Using LAK in VASP 6.6.1, we calculate the ionisation energy of 16 films with (010) faces one by one until one reaches 4.455 eV within 0.100 eV. A relaxation with PBEsol precedes these calculations and fixes the structures.

Each candidate already has a calculated band gap, shown in the table.

\begin{tabular}{lrrr}
\hline
candidate & crystal structure & film & band gap (eV) \\
\hline
Ir2Se3(010) & Pbcn & 12.6 Å & 0.23 \\
Al2GaInP4(010) & Cm & 7.9 Å & 1.94 \\
Ga2InSb2P(010) & Imm2 & 8.6 Å & 0.45 \\
Mg2SnO4(010) & Pbam & 14.7 Å & 3.88 \\
RbHfAgTe3(010) & P2\_1/m & 12.5 Å & 1.24 \\
Al2GaSbP2(010) & – & 12 Å, Sb at the surface & 0.52 \\
BaPCl(010) & Cc & 4.7 Å & 1.75 \\
GeSnO4(010) & Cmmm & 13.1 Å & 1.60 \\
Sr2ICl3(010) & – & 13 Å, I at the surface & 4.21 \\
SnSiO4(010) & Cmmm & 6.4 Å & 2.32 \\
SiGeO4(010) & Cmmm & 12.3 Å & 2.98 \\
GeSnTe2(010) & Cm & 8.6 Å & 0.61 \\
Ga2Se3(010) & Cc & 17.5 Å & 1.84 \\
Al2GaP3(010) & – & 12 Å, P at the surface & 1.91 \\
PdSeS(010) & P2\_1/c & 5.8 Å & 0.73 \\
ZrHfO4(010) & P2\_1/m & 7.1 Å & 4.08 \\
\hline
\end{tabular}

Earlier work on films with (010) faces shows the ionisation energy mostly rising together with the band gap, so candidates with a larger band gap are expected to have a higher ionisation energy.

1. We begin with Al2GaInP4(010), which gives 5.960 eV.
2. Since the value lies above the target, we choose a smaller band gap and calculate Al2GaSbP2(010) (0.52 eV), which gives 4.305 eV.
3. A linear estimate from the last two results suggests a band gap of about 0.65 eV. Among those left, GeSnTe2(010) is closest with 0.61 eV. Its result is 4.426 eV.

The search therefore ends with this crystal after three runs.